## Dependence of the volume per atom of V6AlSb (Pm-3) on biaxial strain in the (111) plane

For V6AlSb (Pm-3), the biaxial strain in the (111) plane was sought at which the volume per atom equalled 14.61 Å³ to within 0.03 Å³. The volume per atom was calculated with PBE using VASP. No settings other than -3, -1.5, 0, +1.5 and +3 % could be used for the runs.

The initial setting was 0 %, for which 14.51 Å³ was obtained.

The current value was too low, and because stretching a crystal usually gives it more volume, the search turned to the side this implied. At +1.5 % the result was 14.63 Å³.

As this was within the tolerance, the search stopped at that point.

Interpolated between the runs, a value of exactly 14.61 Å³ corresponded to about +1.25 %.